Searching crystals of space group P-3m1 for a wanted minimum optical phonon frequency

We have 11 crystals of space group P-3m1. We want one whose minimum optical phonon frequency is 106 cm⁻¹, give or take 4 cm⁻¹. The minimum optical phonon frequency comes from PET-OMAD-S calculations in UPET, one crystal after another. From earlier calculations, the mean nearest-neighbour distance of each candidate is known:

| candidate | mean nearest-neighbour distance (Å) |
|---|---|
| AlIn2As3 | 2.7211 |
| ZrNb2MoN4 | 2.2073 |
| In3Pd2 | 2.7317 |
| Ta5VC6 | 2.1859 |
| Sn3Te2S | 3.0145 |
| Bi2O3 | 2.3761 |
| ZnPb2Te3 | 3.0358 |
| Sn3TeSe2 | 3.0061 |
| HfMo3N4 | 2.1756 |
| ZrCu2Bi2 | 2.7081 |
| Mg3P2 | 2.5774 |

Earlier results for crystals of space group P-3m1 show that a larger mean nearest-neighbour distance mostly goes with a lower minimum optical phonon frequency. This guides the choice.

We calculate ZrCu2Bi2 first. It gives 58 cm⁻¹. Below the target. Next candidate: Bi2O3, with a smaller mean nearest-neighbour distance of 2.3761 Å. Result: 63 cm⁻¹. Since the result is too low, we choose a crystal with a smaller mean nearest-neighbour distance. This is HfMo3N4, at 2.1756 Å. Its result is 104 cm⁻¹. The result is within the tolerance of the target. We have found the crystal.